### Finding a crystal with the wanted band gap among crystals of four elements

Goal: find which of 12 crystals of four elements comes to a band gap of 0.43 eV, within 0.10 eV. I ran vdW-DF2 in VASP, one candidate after another. For each candidate the mean atomic mass is already known and given here.

| candidate | structure | mean atomic mass (u) |
|---|---|---|
| MgZnC2N4 | P2/m | 21.2 |
| Rb2K2Br2O | I4/mmm | 60.7 |
| Sr2LaNbO6 | Fm-3m | 50.3 |
| Rb2Li2Br2O | I4/mmm | 51.5 |
| ZrNb3Al2C2 | P3m1 | 56.0 |
| Mg3ZnSe2S2 | Pm | 45.0 |
| Ti6Co2NiW3 | Cmmm | 84.6 |
| Cs2Rb2Br2O | I4/mmm | 87.5 |
| Mg3ZnSe2S2 | Cmm2 | 45.0 |
| Mg3ZnC4N8 | R-3m | 18.6 |
| Sr2ScNbO6 | Fm-3m | 40.9 |
| ZrTa3Al2C2 | P3m1 | 89.0 |

In earlier results for crystals of four elements, the band gap is mostly smaller when the mean atomic mass is higher. This trend guides the choice. I began with ZrTa3Al2C2 and got 0.00 eV. Since the result is below the target, I picked Cs2Rb2Br2O, with a lower mean atomic mass of 87.5 u. Its result is 0.00 eV. That is too low, so next is a crystal with a lower mean atomic mass: Ti6Co2NiW3, with 84.6 u. It gives 0.00 eV. Too low. I moved to Rb2K2Br2O, whose mean atomic mass is lower at 60.7 u, and got 0.49 eV. This crystal fits the target within the tolerance, and I stopped the search after four runs.